### Target minimum direct gap for Na2H3CO4F (P2_1/m): search over biaxial strain in the (010) plane

For Na2H3CO4F (P2_1/m), we look for the biaxial strain in the (010) plane at which the minimum direct gap equals 7.065 eV to within 0.010 eV. Each run uses HSE06@PBE in GPAW. Before these calculations, all structures were relaxed with a different method, r2SCAN. The available runs cover -2, -1, 0, +1 and +2 % and no other settings.

A first run at 0 % yields 7.208 eV. Too high, but a single run does not tell us the direction. At +1 % the result is 7.134 eV. The straight line through the last two results meets the target at roughly +1.9 %. Running at the nearest setting, +2 %, gives 7.066 eV. The result is close enough to 7.065 eV, and no further runs are needed.